# Crystals with the cubic perovskite structure that contain oxygen: selecting by formation energy

Which of these 11 crystals with the cubic perovskite structure that contain oxygen has a formation energy of -1.894 eV/atom, within 0.050 eV/atom? Each candidate is calculated in turn, with RPA@r2SCAN in VASP. Before these calculations, the structures were relaxed with r2SCAN. Known beforehand: the mean atomic mass of every candidate.

| candidate | mean atomic mass (u) |
|---|---|
| YCuO3 | 40 |
| KTaO3 | 54 |
| SrPbO3 | 69 |
| BaSiO3 | 43 |
| BaRuO3 | 57 |
| SrGeO3 | 42 |
| BaTiO3 | 47 |
| BaPbO3 | 79 |
| SrVO3 | 37 |
| SnPbO3 | 75 |
| BaNbO3 | 56 |

Among crystals with the cubic perovskite structure that contain oxygen, earlier results link the two properties. When the mean atomic mass is higher, the formation energy is mostly higher. The choice follows this.

The first candidate is SrVO3. Its formation energy comes out at -2.948 eV/atom.

The last result is too low. So a crystal with a higher mean atomic mass is next: BaRuO3, with 57 u. It gives -1.915 eV/atom.

That is close enough to -1.894 eV/atom. This crystal is the answer.